**The mean nearest-neighbour distance across crystals that contain germanium and how to hit a target**

Using VASP 6.6.1 with r2SCAN, we calculate the mean nearest-neighbour distance of 13 crystals that contain germanium one at a time until one comes within 0.0400 Å of 2.3761 Å.

For guidance, the table below gives the known mean atomic mass of every candidate.

| candidate | structure | mean atomic mass (u) |
|---|---|---|
| HfTaGe | I4/mmm | 144.02 |
| Ru2SiGe | Heusler | 75.71 |
| GeSnPb | Imm2 | 132.85 |
| Si2GePbO8 | C2 | 38.67 |
| Si5Ge7N16 | P1 | 31.18 |
| Si2GeP4 | P2_1/m | 36.10 |
| Ti2V2Si3Ge | Pm | 44.31 |
| Zr3CoPd2Ge3 | Amm2 | 84.81 |
| Si3Ge | Cm | 39.22 |
| Pt8SiGe3 | P-6m2 | 150.55 |
| LaCu2Ge2 | I4/mmm | 82.25 |
| CoPtSiGe | Pmn2_1 | 88.68 |
| Si5Ge4C5 | Cm | 35.07 |

Earlier work on crystals that contain germanium suggests a helpful rule for them: where the mean atomic mass is higher, the mean nearest-neighbour distance is mostly larger as well. This guides the choice.

1. Our first calculation, for LaCu2Ge2, yields 2.6169 Å.
2. Since the result is above the target, the next candidate should have a lower mean atomic mass. We pick Ti2V2Si3Ge (44.31 u), which gives 2.4588 Å.
3. That is too high, so we turn to a crystal with a lower mean atomic mass: Si5Ge4C5, whose mean atomic mass is 35.07 u. It gives 1.9156 Å.
4. A linear estimate through the two most recent results gives a mean atomic mass of about 42.90 u. Of the candidates still available, Si3Ge lies nearest at 39.22 u, and its result is 2.3524 Å.

The result of 2.3524 Å for Si3Ge is close enough to 2.3761 Å, so we stop here after four runs.